The aim is to find, among 11 crystals of four elements, one with a band gap of 3.088 eV (tolerance 0.100 eV). Candidates are calculated one by one using r2SCAN in VASP. Previous calculations supply the mean nearest-neighbour distance of each candidate, shown in the table that follows.

\begin{tabular}{lr}
\hline
candidate & mean nearest-neighbour distance (Å) \\
\hline
LuAl2BiO6 (Fm-3m) & 2.004 \\
KGeAsO (R3m) & 2.098 \\
Zr3TiPd4Sn4 (P-43m) & 2.722 \\
Sr2SiGeO6 (P4/mmm) & 1.995 \\
NaLaHf2O6 (Fm-3m) & 2.207 \\
Ca2HgC3N6 (C2/m) & 1.536 \\
TiTaCN (R3m) & 2.164 \\
MgAlInO4 (Imma) & 1.973 \\
CoCuAuSn (P3m1) & 2.510 \\
Al4GaAsP4 (R3m) & 2.374 \\
ScMn2AlC (P4/mmm) & 2.259 \\
\hline
\end{tabular}

The choice was guided by earlier results for crystals of four elements: where the mean nearest-neighbour distance is larger, the band gap is mostly smaller.

The first candidate is MgAlInO4, with a band gap of 3.382 eV. As the result exceeds the target, the next candidate has a larger mean nearest-neighbour distance. LuAl2BiO6 (2.004 Å) yields 3.019 eV. The search ends with this crystal, whose result is within the tolerance.